Density of In7Cu2Ag2Au (P2) as a function of pressure

This search looks for the pressure that gives In7Cu2Ag2Au (P2) a density of 9.55 g/cm³, with a tolerance of 0.04 g/cm³. All runs use PBEsol in CP2K. The available settings are limited to 0, 2, 4 and 6 GPa.

The first run, at 2 GPa, gives 9.46 g/cm³. So far the value was too low. The next setting, 6 GPa, lies on the side indicated by the fact that pressure raises the density. Its result was 9.86 g/cm³. A setting between 2 GPa and 6 GPa, 4 GPa, is tried next because the target lies there. It gives 9.67 g/cm³. No available setting meets the target of 9.55 g/cm³. The results for the neighbouring settings 2 GPa and 4 GPa bracket it, but both lie outside the tolerance. 2 GPa comes closest, at 9.46 g/cm³. A straight line between the two results crosses the target near 2.9 GPa.